It was to be determined at which biaxial strain in the (001) plane the volume per atom of NaLaRu2O6 (I-42m) comes to 11.718 Å³ within 0.020 Å³. Calculations were performed with Quantum ESPRESSO 7.5 at the PBE level. The accessible settings are restricted to -1.6, -0.8, 0, +0.8 and +1.6 %, and no runs are possible at any other value.

Initially, −0.8 % was used, and 11.826 Å³ was obtained. So far the result is too high. It is known that stretching a crystal usually gives it more volume. Accordingly, −1.6 % is chosen as the next setting, and 11.708 Å³ is obtained. This lies within the tolerance, and the search is ended. Interpolation between the runs places the exact target of 11.718 Å³ at about −1.532 %.